# Tuning the in-plane stress of Ge (diamond) through the biaxial strain in the (111) plane

For Ge (diamond), I determine with GFN1-xTB calculations in tblite the biaxial strain in the (111) plane at which the in-plane stress comes to 2.3 GPa within 0.3 GPa. The settings available to me were -2, -1, +1 and +2 %, and I have no results in between.

A first calculation at -1 % results in -1.3 GPa. At this point my result was too low. It is known that more stretching needs more tensile stress, so the next setting I chose was +1 %, and it yielded 1.3 GPa. Following a straight line through the last two runs, the target should lie near +1.8 %. The nearest available setting, +2 %, gives 2.4 GPa. This is close enough to 2.3 GPa to meet the tolerance, and I stopped there.

For completeness, I list every run in the sequence in which it was carried out.

```
strain (%)  in-plane stress (GPa)
-1                           -1.3
1                             1.3
2                             2.4
```